Our aim is to tune the biaxial strain in the (001) plane until the volume per atom of AlGa2As2P (Pm) equals 23.226 Å³ within 0.060 Å³, with every step computed using SevenNet-0 in SevenNet 0.13.0. Runs can be made at -2, -1, 0, +1 and +2 %, but not at values in between or beyond these.

We begin at 0 %, where the calculation yields 22.660 Å³. The result up to this point is too low. It is known that stretching a crystal usually gives it more volume, so the setting has to be shifted accordingly, and with +1 % the calculation gives 22.951 Å³. If the last two results are joined by a straight line, the target falls at about +1.9 %. The closest setting on offer is +2 %, which gives 23.242 Å³. This lies within the tolerance of the target, so the search ends here.